Among 12 crystals that contain potassium, I looked for a mean nearest-neighbour distance of 3.1985 Å to within 0.0500 Å, calculating one candidate at a time with PET-MAD-S 1.6 in UPET 0.3.1.

I started from the known mean atomic mass of each candidate:

```
candidate                 mean atomic mass (u)
KLaHfNbO6 (F-43m)                        54.54
KNa2SbBr6 (P4/m)                         68.63
K2SnPbF6 (P4/mmm)                        51.81
CsKPdBr4 (Pmmm)                          85.43
KSrI3 (P4/mbm)                          101.48
K2PtF6 (P-3m1)                           43.03
K5BaSrSb3 (I-4m2)                        78.57
KCaF3 (cubic perovskite)                 27.23
K2SnCl6 (Fm-3m)                          45.51
KSrZrNbO6 (P4/nmm)                       40.68
KCaI3 (P4/mbm)                           91.98
KTlCl2 (P-3m1)                           78.59
```

Earlier results for crystals that contain potassium show that those with a higher mean atomic mass mostly have a larger mean nearest-neighbour distance, and I used this to guide my choice.

I began with KSrZrNbO6 and got 2.1740 Å. Falling short of the target, I turned to a crystal with a higher mean atomic mass, KCaI3 at 91.98 u. It gives 3.2251 Å. That value is what I was looking for, so the search ends with this crystal.